The aim is to find the strain along [001] under uniaxial stress at which the density of PaNa3F8 (I4/mmm) equals 4.407 g/cm³ to within 0.007 g/cm³. Calculations were performed with SevenNet-l3i5 in SevenNet. The computed settings are restricted to -1.2, 0, +1.2 and +2.4 %.

The search starts at 0 %, with a result of 4.463 g/cm³.

It is known that stretching a crystal usually lowers its density. As the value so far is too high, the next run used +1.2 % and yielded 4.428 g/cm³.

From a straight line through the previous two runs, the target is expected at about +1.9 %. The next run was therefore made at +2.4 % and gives 4.394 g/cm³.

Neither +1.2 % nor +2.4 %, which are neighbouring settings, gives a result within the tolerance of the target, although the target of 4.407 g/cm³ lies between their results. The closer of the two is +2.4 %, at 4.394 g/cm³. The target would be reached at about +1.9 % on a straight line between them.

The runs described above are listed below in the order in which they were performed.

```
strain (%)	density (g/cm³)
0	4.463
1.2	4.428
2.4	4.394
```